Tuning the mean nearest-neighbour distance of Ga4SbAsP2 (Pmm2) by biaxial strain in the (100) plane

For Ga4SbAsP2 (Pmm2), the biaxial strain in the (100) plane that gives a mean nearest-neighbour distance of 2.4563 Å, within 0.0020 Å, is sought with GFN1-xTB calculations in tblite. The search is limited to runs at -2, -1, 0, +1 and +2 %.

Run one: 0 %, with 2.4792 Å. So far the result is too high, and stretching a crystal usually moves its atoms apart. The search therefore moves to -2 %: 2.4562 Å. The result lies within tolerance, and the search is complete after two runs. Between runs, interpolation places exactly 2.4563 Å near -1.99 %.